Which of 11 crystals of three elements has a density of 5.559 g/cm³, within 0.200 g/cm³? We calculate the density with SCAN in VASP, one candidate at a time. The table below gives the known mean atomic mass of each candidate.

| candidate | mean atomic mass (u) |
|---|---|
| MgIn2O4 (spinel) | 45.4 |
| B4AsN3 (Pmm2) | 20.0 |
| K2ZnO2 (Immm) | 35.1 |
| Cu3AgPt2 (P3m1) | 114.8 |
| B2BiAs (P-4m2) | 76.4 |
| NbMoS3 (P2_1/m) | 57.0 |
| MgPbAs2 (P3m1) | 95.3 |
| SrTiO3 (P4mm) | 36.7 |
| Ga2BP3 (P3m1) | 40.5 |
| ZnPbTe2 (P-4m2) | 131.9 |
| NaLiO (P6_3/mmc) | 15.3 |

Among crystals of three elements, a higher mean atomic mass mostly goes with a higher density, as earlier results show. The search uses this relation to choose its candidates. We begin with Cu3AgPt2, which gives 14.088 g/cm³. Too high a value calls for a lower mean atomic mass. With 15.3 u, NaLiO fits, and its calculation yields 2.493 g/cm³. Drawing a straight line through the two latest results, we expect the target at a mean atomic mass of roughly 41.6 u. Ga2BP3, with 40.5 u, lies nearest among the rest. It yields 3.902 g/cm³. From a linear estimate through the last two points, the target requires a mean atomic mass near 70.1 u. The nearest remaining candidate is B2BiAs, at 76.4 u, which gives 7.495 g/cm³. A straight line through the last two results puts the target at a mean atomic mass of about 57.1 u. Among the remaining candidates, NbMoS3 comes nearest (57.0 u), and it gives 5.458 g/cm³. Here the result agrees with the target of 5.559 g/cm³, which identifies this crystal as the one sought.